# Searching crystals of three elements for a wanted elastic constant C33

Here the candidates are 9 crystals of three elements, and the target is an elastic constant C33 of 430 GPa within 10 GPa. We compute it with PBEsol in the unnamed code for one crystal at a time.

The volume per atom of every candidate is already known from previous calculations. The values are collected here:

```
candidate,volume per atom (Å³)
MgSn2As2 (R-3m),23.605
LuZrN2 (R-3m),12.273
ScIn3N4 (R3m),15.135
InAgSe2 (P3m1),27.555
YZrN2 (R-3m),12.847
AlMoN2 (P3m1),11.045
LaScPb (I4/mmm),29.194
In2Au2Sn (P-3m1),23.194
NiAg2Sn (P4/nmm),16.143
```

Among crystals of three elements, a larger volume per atom has so far mostly gone with a lower elastic constant C33. This guides the choice of the next candidate. Starting with AlMoN2, we find an elastic constant C33 of 520 GPa. The value exceeds the target. Next is ScIn3N4, with a larger volume per atom, namely 15.135 Å³. The calculation gives 234 GPa. Drawing a straight line through the last two results, we expect the target at a volume per atom of roughly 12.332 Å³. We take LuZrN2 (12.273 Å³) and obtain 427 GPa. The search ends here, since this is the crystal we wanted.